# Screening crystals that contain bismuth for a target value of the band gap

From 10 crystals that contain bismuth, a crystal is to be identified whose band gap is 3.353 eV, within 0.100 eV. The band gap is obtained one candidate at a time from r2SCAN+rVV10 calculations in VASP 6.6.1. The geometries used here come from a relaxation carried out beforehand with PBE.

The candidates are listed below together with their known mean atomic mass.

\begin{tabular}{lrr}
\hline
candidate & structure & mean atomic mass (u) \\
\hline
PdBi & NiAs type & 158 \\
Cu2BiSbS4 & P2\_1/m & 73 \\
CsBiF6 & R-3 & 57 \\
KSn2BiO6 & Amm2 & 58 \\
Bi3AsO7 & P-1 & 74 \\
Ba3SrBi2 & Immm & 153 \\
Mn6GaBi & P-6m2 & 76 \\
RuBiO3 & R3m & 72 \\
K3Bi & P6\_3/mmc & 82 \\
KTi2BiO6 & Pmm2 & 44 \\
\hline
\end{tabular}

The choice is guided by earlier results for crystals that contain bismuth: where the mean atomic mass is higher, the band gap mostly takes a smaller value.

Starting with PdBi, the calculated band gap is 0.000 eV.

The result lies below the target. The next choice is therefore CsBiF6, whose mean atomic mass of 57 u is lower. Its result is 3.400 eV.

This lies within the tolerance, and the crystal is accordingly the one sought.